# Solving for the biaxial strain in its plane at which Sn2Pb2I7Br (single layer) reaches a target minimum direct gap

At which biaxial strain in its plane does the minimum direct gap of Sn2Pb2I7Br (single layer) come to 2.426 eV, within 0.010 eV? We answer this with LDA calculations in Quantum ESPRESSO. The geometry of each crystal was first relaxed with PBE. The available settings are 0, +1, +2 and +4 %. No others can be used.

The search begins at +4 %. This gives 2.179 eV.

An extreme setting was tried first. The value there is too low. Only one direction is left open. Setting +1 % is run next. It yields 2.362 eV.

From the last two runs, a straight line gives about 0.0 %. We take 0 %, the nearest setting. It returns 2.427 eV.

The target of 2.426 eV is met within the tolerance. The search stops here.